### Target formation energy in crystals of four elements

This search looks for a formation energy of -0.45 eV/atom, within 0.10 eV/atom, among 17 crystals of four elements. Each candidate is calculated in turn, using r2SCAN in the unnamed plane-wave code. Below is the mean nearest-neighbour distance for each candidate. These values come from earlier calculations.

| candidate | mean nearest-neighbour distance (Å) |
|---|---|
| Zr2HfNbN4 (P-6m2) | 2.25 |
| TiTaAlRu (P4mm) | 2.70 |
| NaCa2V3O10 (P4/mmm) | 1.94 |
| BaSrTe4O12 (Amm2) | 2.00 |
| NiCu2PtSi4 (Pm) | 2.34 |
| B5SbAs3P (R3m) | 2.05 |
| Li2TaSbO6 (R-3) | 1.96 |
| CdCu2GeTe4 (I-42m) | 2.61 |
| Cd4HgTe4Se (R3m) | 2.78 |
| Si2GeSnO8 (C2) | 1.66 |
| KLaHf2O6 (P4/mmm) | 2.21 |
| HfTi2CN2 (P3m1) | 2.16 |
| TaCu3SeS3 (R3m) | 2.33 |
| LaZnNiSi (Cmmm) | 2.54 |
| SrTi2SnO6 (P4/mmm) | 2.12 |
| HfNbSiC (P4/mmm) | 2.44 |
| Ba2ScTaO6 (Fm-3m) | 2.19 |

Among crystals of four elements, a larger mean nearest-neighbour distance mostly goes with a higher formation energy. Earlier results show this, and the search uses it. The first candidate is Si2GeSnO8. Its formation energy comes out as -2.29 eV/atom. This falls short. The next candidate, SrTi2SnO6, has a larger mean nearest-neighbour distance of 2.12 Å. Its result is -2.90 eV/atom. The result for SrTi2SnO6 does not follow the rule of thumb. So mean nearest-neighbour distance does not explain everything. The search continues. Since the value falls short, we turn to TiTaAlRu, with a larger mean nearest-neighbour distance of 2.70 Å. The result is -0.36 eV/atom. This is the one that was looked for. The search stops after three runs.